# Finding the pressure at which In2Ag (R3m) reaches a target density

The question here is at which pressure the density of In2Ag (R3m) reaches 8.423 g/cm³, within 0.020 g/cm³. Calculations with PET-MAD-S 1.6 in UPET are used to answer it. Only the settings 0, 0.5, 1, 1.5 and 2 GPa were available for the runs.

With 1.5 GPa as the first setting, the result is 8.498 g/cm³. It is known that pressure raises the density. With the present value too high, the next run therefore uses 0.5 GPa, which yields 8.328 g/cm³. A straight line through the last two runs reaches the target at about 1.06 GPa. The nearest available setting is 1 GPa, and it gives 8.415 g/cm³. Reaching 8.415 g/cm³ at 1 GPa, the run meets the target of 8.423 g/cm³. The search took three runs.